# Which pressure gives Ti3C2 (P6_3/mmc) the right change in volume per atom

At which pressure does Ti3C2 (P6_3/mmc) reach a change in volume per atom of -2.50 %, within 0.20 %? We answer that by running PBEsol calculations in Quantum ESPRESSO. We can only run it at 2, 4, 6 and 8 GPa, so those are the settings to pick from.

At 6 GPa, the result is -3.64 %. The value is below the target, but one run doesn't tell us which way to move. At 8 GPa we get -4.72 %. From a straight line through the last two runs, the target should be around 3.9 GPa. We run at 4 GPa, the nearest available setting, and get -2.48 %. This is close enough to -2.50 %, within the tolerance, so the search is done after three runs.